# The band gap of WS2 (R3m) as a function of number of layers

Problem: determine the number of layers that gives WS2 (R3m) a band gap of 1.118 eV ± 0.040 eV. Method: rSCAN, as run in VASP. Before these calculations, the structures had been relaxed with a different method, PBE+D3(BJ). The admissible settings are 1, 2, 3 and 4 layers, and no values between them are computed.

We begin at 2 layers, which yields 1.498 eV. The value is above the target. Since a single point gives no direction, a second run follows at 4 layers. It gives 1.142 eV. Since this value is within the tolerance, no further run is needed. In total, the search took two runs.